### Tuning the change in volume per atom of Li3SeS2 (P4/mmm) by pressure

We ask at which pressure the change in volume per atom of Li3SeS2 (P4/mmm) reaches -8.90 %, within 0.70 %, and answer with PBE calculations in Quantum ESPRESSO. Runs are available at 5, 10, 15 and 20 GPa and at no other setting.

Our first run uses 20 GPa and returns -22.24 %.

The opening run at the edge of the range returns a value below the target. That leaves settings on one side only, and 10 GPa comes next, with a result of -14.34 %.

The last two runs define a straight line that hits the target at about 3.1 GPa. We calculate at the nearest available setting, 5 GPa, which gives -8.55 %.

This is within the tolerance, so the search ends.